### Selecting one of the crystals of four elements by its effective hole mass

The search covers 13 crystals of four elements. The goal is an effective hole mass of 1.83 mₑ, within 0.09 mₑ. Each candidate is calculated in turn with PBE in CP2K. Earlier calculations provide the minimum direct gap of every candidate. The table shows them.

```
candidate    structure  minimum direct gap (eV)
CdPb4Te2Se3         Cm                    0.594
LaLuY2O6          P3m1                    4.170
MgPb2SeS2       I4/mmm                    1.214
Y2ScNbO7            Cm                    4.261
Sr2ZrTiO6        Fm-3m                    2.340
Y2TaNbO8          Immm                    2.270
Mg4ZnCdO6        P-3m1                    1.896
Sc2AlGaN4           Pm                    2.663
Al2Ga3As4P         R3m                    0.809
Ba4Cu2Se3O3         Cm                    0.505
Sr2WMoO8           I-4                    3.935
ZrTiGe2O6          R3m                    2.672
YAlSi2O7            C2                    4.840
```

For crystals of four elements, earlier results link minimum direct gap and effective hole mass. A larger minimum direct gap usually comes with a larger effective hole mass. The next candidate is chosen on this basis.

Sr2ZrTiO6 goes first and gives 1.23 mₑ. That is too low. The next candidate has a larger minimum direct gap. It is ZrTiGe2O6, at 2.672 eV, and it gives 1.58 mₑ. The result lies below the target. Next is Sr2WMoO8, with a larger minimum direct gap of 3.935 eV. It gives 2.65 mₑ. The search ends without a match. The results so far and the rule behind the search put the wanted minimum direct gap between 2.672 eV and 3.935 eV. No untried candidate falls in that range. The closest result was for ZrTiGe2O6, at 1.58 mₑ.